Finding a crystal with a given transverse speed of sound among crystals of 5 elements

The aim of this search is to find which of 13 crystals of 5 elements has a transverse speed of sound of 3.360 km/s, within 0.090 km/s. The transverse speed of sound is calculated with MACE-MPA-0 in MACE for one candidate at a time.

The volume per atom of each candidate, known from earlier calculations, is listed in the table below.

```
candidate	structure	volume per atom (Å³)
LaLuScAlO6	R3	12.935
AlGaInAsP2	Cm	23.500
Cs2Y2Hg2Se5S	Amm2	32.314
BaSrCa2Sb2O	Imm2	29.991
AlGa3In2As5P	Cm	25.080
LaLuSc2Al4O12	C2/m	11.445
BeCdSnPbAs4	I-4	26.429
Al8In2Sb2As3P5	Cm	23.998
Mg4SiGeSn2O12	R3	10.390
SiGe3C2S2O2	P1	17.317
Na2Ga2Si3GeO12	P1	11.177
Mg2Zn3CdTe2Se4	Cm	27.948
Sn8Pb2Te8SeS	Cmmm	31.945
```

For crystals of 5 elements, it is known from earlier results that the volume per atom and the transverse speed of sound mostly move in opposite directions: those with a larger volume per atom tend to have a lower transverse speed of sound. This served as a guide in choosing.

For AlGaInAsP2, the first candidate, the transverse speed of sound is 2.882 km/s. This is too low, so a crystal with a smaller volume per atom is tried next: SiGe3C2S2O2, whose volume per atom is 17.317 Å³. It gives 2.982 km/s. With the result too low, LaLuScAlO6 is chosen next for its smaller volume per atom of 12.935 Å³. It gives 3.169 km/s. The value falls short of the target, and the search therefore moves to a smaller volume per atom. For LaLuSc2Al4O12, with a volume per atom of 11.445 Å³, the result is 4.008 km/s. Within the four runs that were made, no crystal reached the target. The remaining window for the volume per atom, bounded by 11.445 Å³ below and 12.935 Å³ above, follows from the results and from the rule that directed the search, and none of the untried candidates lies inside it. The nearest value obtained was that of LaLuScAlO6, 3.169 km/s.